Among 14 crystals that contain germanium, one with a volume per atom of 21.392 Å³, within 0.600 Å³, is sought. Each candidate gets its own PBEsol calculation in VASP 6.6.1. Candidates with their known mean atomic mass:

| candidate | structure | mean atomic mass (u) |
|---|---|---|
| TiGeO4 | Pmma | 30.7 |
| Lu2SiGeO7 | Cm | 51.1 |
| SrScGeH | P-6m2 | 51.6 |
| Si3Ge4Sn3 | Cm | 73.1 |
| HfGe2SnO8 | I-4 | 47.5 |
| TaGe | P6_3/mmc | 126.8 |
| InGeBiTe4 | I-4m2 | 129.5 |
| In2GeSnO7 | Cm | 48.5 |
| Ge2SnO6 | C2/c | 40.0 |
| Pd4Si3Ge | R3 | 72.8 |
| Si5Ge11 | Pm | 58.7 |
| Ge3SnO8 | C2/m | 38.7 |
| GeAs | rock salt | 73.8 |
| Ni2Ge | Pnma | 63.3 |

Among crystals that contain germanium, a higher mean atomic mass has mostly gone with a larger volume per atom in earlier results, so that guides which candidate to try.

TiGeO4 is calculated first and gives 11.011 Å³. To raise the result, the next crystal has a higher mean atomic mass: GeAs, at 73.8 u. Its calculation gives 19.156 Å³. Since the value is too low, TaGe is tried next for its higher mean atomic mass of 126.8 u. It gives 21.476 Å³. The search ends here, with this crystal as the answer.